**Search among crystals that contain tin for a given formation energy**

The 16 crystals that contain tin considered here are calculated one at a time with rev-vdW-DF2 in VASP, until one gives a formation energy of −1.0522 eV/atom within 0.0500 eV/atom. The known mean atomic masses of the candidates are as follows.

| candidate | structure | mean atomic mass (u) |
|---|---|---|
| Sn4Te7Se | P3m1 | 121 |
| Ge3SnS4 | Pm | 58 |
| NbSn2SbO6 | Pmm2 | 55 |
| SnO | wurtzite | 67 |
| WSnTe2S2 | P-6m2 | 104 |
| Sn2AsBr | Pmn2_1 | 98 |
| MoSnTe2S2 | P3m1 | 89 |
| Sn2TeSe | P4mm | 111 |
| WSn3Se5S3 | P3m1 | 86 |
| ZnCdSn2O4 | P4mm | 60 |
| PtSnSe2S2 | Pm | 89 |
| TiSnSe3S | Pm | 73 |
| SnPb7Se6S2 | Pm | 132 |
| SnS | P4/nmm | 75 |
| Mo3Ge2Sn2C3 | P3m1 | 71 |
| PtSnSe3S | Pm | 97 |

The choice is guided by earlier results for crystals that contain tin, in which a higher mean atomic mass is mostly accompanied by a higher formation energy. The first candidate is PtSnSe2S2, with a formation energy of −0.4368 eV/atom. The value lies above the target, so ZnCdSn2O4, whose mean atomic mass of 60 u is lower, is calculated next, giving −1.1374 eV/atom. A linear estimate from the last two results places the target near a mean atomic mass of 64 u. The closest remaining candidate is SnO, at 67 u, which yields −1.0289 eV/atom. The target is met by SnO, at −1.0289 eV/atom, after three runs.